# Finding the shear strain between [010] and [001] that gives WMo2 (C2/m) a chosen mean nearest-neighbour distance

Task: find the shear strain between [010] and [001] that brings the mean nearest-neighbour distance of WMo2 (C2/m) to 2.7006 Å. The result may deviate by 0.0020 Å. We compute with PET-MAD-S 1.6 in UPET 0.3.1. Only the following settings can be computed: 0, +1.8, +3.6 and +5.4 %.

First run: at +1.8 %, the value is 2.7279 Å. This is too high. One run does not show which way to go. A second run at +5.4 % gives 2.7018 Å. This is close enough. The search is complete after two runs.